We ask at which biaxial strain in the (11-20) plane the mean nearest-neighbour distance of InAgAsI (R3m) reaches 2.569 Å, within 0.002 Å, and answer this with LDA calculations in VASP. Runs are available at -4.5, -3, -1.5 and 0 % and at no other settings.

A first run at 0 % returns 2.584 Å. The value so far is too high. Since stretching a crystal usually moves its atoms apart, the next run moved to -1.5 %, which gave 2.570 Å. That result lies within the tolerance, and no further runs were needed. The search took two runs in total.